Finding the biaxial strain in the (0001) plane that gives ZnSiSbAs (R3m) a wanted Fermi velocity

At which biaxial strain in the (0001) plane does the Fermi velocity of ZnSiSbAs (R3m) reach 4.44 ×10⁵ m/s, within 0.01 ×10⁵ m/s? We answer this with PBE+D3(BJ) calculations in CP2K. The crystal structures were relaxed beforehand with another method, PBE. Keep in mind that runs can be done at -1, -0.5, 0, +0.5 and +1 % and nowhere in between.

A first run at -0.5 % gives 4.40 ×10⁵ m/s.

This is below the target, but one point does not give a direction. A second run at 0 % gives 4.37 ×10⁵ m/s.

Draw a straight line through the last two results: it hits the target near -1.17 %. The nearest setting we can use is -1 %, and it gives 4.44 ×10⁵ m/s.

That is close enough to 4.44 ×10⁵ m/s, so we stop.